I was looking for one among 9 point defects in crystals that contain yttrium with a substitution energy of 3.29 eV, to within 0.20 eV. Each candidate was calculated in turn in MACE using MACE-MPA-0.

For each candidate, the change in volume per atom from earlier calculations is shown in the table.

| candidate | crystal structure | defect | change in volume (%) |
|---|---|---|---|
| YScIn2N4 | Pmmm | Hf-doped, cell of 32 atoms | -1.32 |
| Y2ScInN4 | P2/m | Hf-doped, cell of 32 atoms | -1.03 |
| YZnGaO4 | R3m | Al-doped, cell of 28 atoms | -0.69 |
| Y3SnC | Pm-3m | In-doped, cell of 40 atoms | 0.05 |
| Y2Si2O7 | C2/m | Bi-doped, cell of 33 atoms | 4.02 |
| Y3SiBrN4 | P-43m | Hf-doped, cell of 36 atoms | -1.84 |
| YSc7N8 | P2/m | C-doped, cell of 32 atoms | 1.13 |
| LuY2ScO6 | P3m1 | Mg-doped, cell of 40 atoms | 0.06 |
| SrYCuSe3 | Cmcm | Mn-doped, cell of 36 atoms | 0.40 |

In earlier results for point defects in crystals that contain yttrium, the substitution energy was mostly higher when the change in volume per atom was larger, which I used to pick the next candidate.

I started with Hf-doped Y2ScInN4, which gave -0.24 eV.

That was too low, so I took a crystal with a larger change in volume per atom next: C-doped YSc7N8, with a change in volume per atom of 1.13 %. It gave 3.48 eV.

That matched the target of 3.29 eV within the tolerance, which made this crystal the answer.